There are 11 crystals that contain tungsten to choose from. We want one whose formation energy is −0.51 eV/atom, within 0.08 eV/atom, and we calculate one candidate at a time with r2SCAN in VASP 6.6.1. Earlier calculations provide a useful starting point. The table lists the mean nearest-neighbour distance of every candidate.

```
candidate         mean nearest-neighbour distance (Å)
Re2WO9 (P-3m1)                                  1.880
K3NaW2O6 (P-3)                                  2.092
HfTi2WO8 (C2/m)                                 1.979
TiNbWC3 (P3m1)                                  2.187
Ta4WMo3N8 (C2/m)                                2.194
WMoSbP3 (Cm)                                    2.383
CrW3O12 (I4mm)                                  1.779
WMo2Si6 (C222)                                  2.556
Ti2VWSi8 (C222)                                 2.491
WB4 (Immm)                                      1.872
WMo (CsCl type)                                 2.732
```

In earlier results for crystals that contain tungsten, crystals with a larger mean nearest-neighbour distance mostly show a higher formation energy. The choice of candidate follows this trend. First in line is K3NaW2O6. The calculated formation energy is −1.93 eV/atom. We are below the target, so the next crystal should have a larger mean nearest-neighbour distance. WMo2Si6 fits, with 2.556 Å, and gives −0.37 eV/atom. The last two results define a straight line. It reaches the target at a mean nearest-neighbour distance of roughly 2.514 Å, so we take Ti2VWSi8, with 2.491 Å. The result is −0.43 eV/atom. We stop at Ti2VWSi8. Its value of −0.43 eV/atom meets the target of −0.51 eV/atom, after three runs in total.